Target in-plane stress of PdIrSi2 (Pmn2_1): scan in biaxial strain in the (001) plane

Calculations with Quantum ESPRESSO 7.5 at the PBEsol level are used to find the biaxial strain in the (001) plane at which PdIrSi2 (Pmn2_1) has an in-plane stress of 9.61 GPa ± 1.00 GPa. Runs exist for -3, -1.5, +1.5 and +3 % only. Other settings are not covered.

Starting value: -5.49 GPa at -1.5 %. The current value is too low. Since more stretching needs more tensile stress, the next setting is +3 %, which gives 9.03 GPa. The result matches 9.61 GPa within the tolerance. The search ends after two runs.